The question for KScSn2O6 (Amm2) is which pressure gives a lattice parameter b of 5.503 Å within 0.008 Å. Runs with LDA in VASP settle it. The available runs cover 0, 4, 8 and 16 GPa and no other settings.

We start at 0 GPa and obtain 5.586 Å.
The current result is too high, and pressure usually shortens the lattice parameters. The search accordingly continues with 8 GPa and obtains 5.499 Å.
The result is close enough to 5.503 Å, and no further runs are needed.
The runs suggest that exactly 5.503 Å corresponds to about 7.63 GPa.